## Selecting among crystals that contain tungsten by density

This section looks for one among 12 crystals that contain tungsten with a density of 6.87 g/cm³, within 0.30 g/cm³. Candidates are calculated one at a time with PBE in the unnamed plane-wave code.

The candidates and their known values of mean atomic mass are shown below.

| candidate | mean atomic mass (u) |
|---|---|
| CoNiW2 (Pmmm) | 121 |
| WSn3O8 (P2) | 56 |
| TaWSiC (R3m) | 101 |
| ZrWMo2Si4 (Pmm2) | 72 |
| Hf3WO8 (P1) | 71 |
| CrWO6 (P4mm) | 41 |
| Al10WMo (P312) | 46 |
| WMoSi3Ge (Amm2) | 73 |
| CsYWMoO8 (P3m1) | 52 |
| Ti3WCN (Imm2) | 59 |
| TiW2N3 (I4/mmm) | 76 |
| WMo2Sn6 (C222) | 121 |

The choice is guided by earlier results. For crystals that contain tungsten, those with a higher mean atomic mass mostly show a higher density. The first calculation is for CrWO6. Its density is 4.86 g/cm³. Since this is too low, WSn3O8 is chosen next. Its mean atomic mass, 56 u, is higher. It gives 7.00 g/cm³. This is the crystal that was looked for. The search ends here.